Finding the share of Ti replaced by Sc at which TiB2 (P6/mmm) reaches a wanted transverse speed of sound

Using UPET with PET-OMAD-S, we search for the share of Ti replaced by Sc at which the transverse speed of sound of TiB2 (P6/mmm) equals 7.204 km/s, allowing 0.020 km/s. Runs can be performed at 0, 33.3, 66.7 and 100 %, but not at any intermediate setting.

We start at 100 %, which gives 6.951 km/s. Our first choice was an extreme setting, and its result was too low. All remaining candidates therefore lie on one side, and 66.7 % comes next, with a result of 7.073 km/s. The last two runs suggest, on a straight line, a setting of about 31 %. We use 33.3 % and get 7.211 km/s. This is within the tolerance, so the search ends here after three runs.